Setting the density of ZrTi3Si4 (Pm) by varying the pressure

At which pressure does the density of ZrTi3Si4 (Pm) reach 4.93 g/cm³, within 0.01 g/cm³? Calculations with LDA in VASP 6.6.1 answer this. Runs can only be done at 0, 2, 4 and 8 GPa. Nothing in between is available.

Starting at 0 GPa, the calculation returns 4.81 g/cm³. We know that pressure raises the density. With the value so far too low, the next setting to try is 2 GPa. It gives 4.87 g/cm³.

Joining the last two results by a straight line gives about 4.0 GPa for the target. At 4 GPa, the nearest setting, the result is 4.93 g/cm³. That is close enough to the target of 4.93 g/cm³, so the search stops here after three runs.